Searching over the biaxial strain in its plane to reach a target electron affinity for SnO (single layer)

The task was to find the biaxial strain in its plane that brought the electron affinity of SnO (single layer) to 2.395 eV, within 0.005 eV. Each run was an r2SCAN calculation done in the unnamed plane-wave code. We could only run calculations at -1.2, 0, +1.2 and +2.4 %, so we limited the search to these settings.

The first run, at 0 %, gave 2.349 eV. We were below the target and did not yet know the direction, so we tested +1.2 %. The result was 2.303 eV.

A straight line through the last two runs reached the target at about −1.2 %. The nearest setting available was −1.2 %, which gave 2.397 eV. This met the target of 2.395 eV within the tolerance, so we stopped.